In this example we ask at which biaxial strain in the (001) plane the band gap of KTiCuN2 (P-4m2) reaches 1.06 eV, within 0.01 eV. We answer the question with calculations using LDA in Quantum ESPRESSO. It should be kept in mind that runs are possible at -0.5, 0, +0.5 and +1 % and at no other settings.

The first run, at 0 %, gives 1.11 eV. So far the result is too high. To find out which direction lowers it, we try +0.5 % and obtain 1.06 eV. This is within the tolerance of the target, so the search ends here after two runs.